At which pressure does the mean nearest-neighbour distance of InSb (zinc blende) reach 2.8364 Å, within 0.0070 Å? I answer this question with calculations using PBE in CP2K. Calculations are available only at the following settings: 0, 2, 4 and 8 GPa.

I started the search at 0 GPa, where the value comes out as 2.8805 Å. It is known that pressure usually brings the atoms closer together. With the current value too high, this points me towards 4 GPa, where the result is 2.7970 Å.

A straight line through the last two runs reaches the target at about 2.1 GPa. The nearest available setting is 2 GPa, and there I obtain 2.8343 Å. The result falls within the tolerance, and three runs were enough to reach it.